### Determination of the share of Ag replaced by In at which Ag (hcp) attains a specified lattice parameter a

The question considered is which share of Ag replaced by In brings the lattice parameter a of Ag (hcp) to 2.9332 Å, with a tolerance of 0.0004 Å. It is answered by PBE calculations in Quantum ESPRESSO 7.5. Calculations are available only at the following settings: 0, 2.78, 4.17 and 6.25 %.

A first calculation at 2.78 % gives 2.9366 Å. Being too high, the result calls for a second run. With no direction known from one run, 6.25 % is chosen, giving 2.9419 Å. A straight line through the last two runs reaches the target at about 0.6 %. The nearest available setting is 0 %, which gives 2.9333 Å. This value lies within the tolerance of the target, and the search stops after three runs.

The following table gives all runs described above, in the order in which they were made.

```json
[
  {"share replaced (%)": 2.78, "a (Å)": 2.9366},
  {"share replaced (%)": 6.25, "a (Å)": 2.9419},
  {"share replaced (%)": 0, "a (Å)": 2.9333}
]
```